Among 11 films with (010) faces, one with an ionisation energy of 6.787 eV, within 0.100 eV, was sought. Candidates were calculated one after another with r2SCAN, using the unnamed plane-wave code.

The following table lists the mean nearest-neighbour distance of every candidate, as obtained in earlier calculations.

| candidate | crystal structure | film | mean nearest-neighbour distance (Å) |
|---|---|---|---|
| Mg6Se5S(010) | C2/m | 17.2 Å | 2.63 |
| Sn2Te5(010) | C2/m | 6.4 Å | 2.86 |
| MgSn2Pb2Se5(010) | Imm2 | 12.0 Å | 2.75 |
| TiS2(010) | Pca2_1 | 11.8 Å | 2.32 |
| Mg2SnS3(010) | Immm | 5.5 Å | 2.53 |
| YGaIn2N4(010) | Cm | 5.4 Å | 2.01 |
| Na2HfZnO4(010) | C2/m | 7.8 Å | 2.08 |
| ScTaO4(010) | C2/c | 10.8 Å | 1.92 |
| TiGeO4(010) | Cmmm | 6.4 Å | 1.84 |
| NbGaO4(010) | Cmmm | 6.7 Å | 1.92 |
| Ga3In3Sb2As4(010) | Cm | 19.2 Å | 2.54 |

Earlier results for films with (010) faces showed that those with a larger mean nearest-neighbour distance mostly had a lower ionisation energy, and this guided the choice of candidates.

The first candidate was Mg6Se5S(010), whose ionisation energy came out as 5.155 eV.

To raise the value, Na2HfZnO4(010) was calculated next, its mean nearest-neighbour distance being 2.08 Å and thus smaller. The result was 4.253 eV.

The result for Na2HfZnO4(010) moved away from the target, against the rule of thumb, so the mean nearest-neighbour distance was not all that counted. A candidate with a smaller mean nearest-neighbour distance was needed because the result was too low. TiGeO4(010), with 1.84 Å, gave 8.209 eV.

The value lay above the target, so YGaIn2N4(010), with a larger mean nearest-neighbour distance (2.01 Å), followed. It gave 4.554 eV.

Too low. The search moved to a smaller mean nearest-neighbour distance and chose ScTaO4(010), at 1.92 Å, which gave 6.819 eV.

After five runs, ScTaO4(010) gave 6.819 eV, which met the target.